### SrCeO3 (P3m1): determination of the biaxial strain in the (0001) plane required for a specified electronic permittivity

We require the biaxial strain in the (0001) plane that brings the electronic permittivity of SrCeO3 (P3m1) to 5.59 (tolerance 0.01). Runs were made with VASP at the PBE level. Calculations can only be run at the following settings: -4.5, -3, -1.5 and 0 %.

We began at 0 %, which gives 5.72.
Because the first setting was at the edge of the range and its value was too high, the remaining settings all lie in one direction. −3 % follows and returns 5.61.
That was in the right direction but short of the target. Going further, to −4.5 %, gives 5.59.
−4.5 % gives 5.59, which satisfies the target. In total, three runs were needed.